**Finding a target electron affinity among single layers**

Goal: among 12 single layers, one with an electron affinity of 3.75 eV, within 0.10 eV. I run WC in Quantum ESPRESSO 7.5 on the candidates one after the other. All geometries come from an earlier relaxation with PBEsol. I collected the band gap of the candidates from earlier calculations:

```
candidate,band gap (eV)
MnBiSbSe4,0.32
CdGeI6,0.37
CdPbBr4,2.96
SnSiO3,3.76
PbTe,0.68
ZrSeS,0.56
SnPbSeS,1.03
ZrHf2S6,1.09
HfSnO3,3.49
SnBi2Te4,0.71
BiCl3,3.35
Hf2SnS6,1.04
```

For single layers, earlier results suggest that when the band gap is larger, the electron affinity is mostly smaller. That guides my next pick.

I started with SnSiO3 and got 1.86 eV. Too low. I moved to Hf2SnS6, whose band gap is smaller (1.04 eV), and got 5.48 eV. Above target. Next candidate: CdPbBr4, band gap 2.96 eV, which is larger. It gives 3.73 eV. This is within tolerance, so the search ends here after three runs.